Worked exercise: from a list of 11 films that contain silicon, identify one with an electron affinity of 3.58 eV, give or take 0.06 eV. The calculations use PBE in GPAW and are done one by one. Before these calculations were made, each structure was relaxed using PBEsol.

From earlier calculations, the band gap of each candidate is already known, as listed below.

\begin{tabular}{lrrr}
\hline
candidate & crystal structure & film & band gap (eV) \\
\hline
SiO2(110) & rutile & 14.8 Å & 3.799 \\
Si3N4(0001) & – & 7 Å, N at the surface & 1.837 \\
Si3Ge(110) & Pmn2\_1 & 10.4 Å, H-capped & 1.355 \\
Si2SeO3(0001) & – & 7 Å, Se at the surface & 2.533 \\
MgSiN2(010) & Pna2\_1 & 16.2 Å & 3.093 \\
ZnSiN2(11-20) & P3m1 & 9.1 Å & 1.118 \\
Si2GeSn(11-20) & P3m1 & 4.1 Å, H-capped & 2.592 \\
Si2N2O(110) & Cmc2\_1 & 9.4 Å & 3.712 \\
Sc2TiSiO7(010) & Cm & 13.0 Å & 3.719 \\
Si5Ge(100) & I-4m2 & 7.7 Å, H-capped & 1.263 \\
SiGe2Pb(11-20) & R3m & 4.2 Å & 0.365 \\
\hline
\end{tabular}

Earlier results for films that contain silicon show that those with a larger band gap mostly have a smaller electron affinity. We use this to guide the choice. Take Si3N4(0001) first. Its calculated electron affinity is 3.73 eV. That is too high, so we turn to a crystal with a larger band gap: Si2SeO3(0001), whose band gap is 2.533 eV. It gives 3.58 eV. This is the crystal that meets the target of 3.58 eV, and we stop after two runs.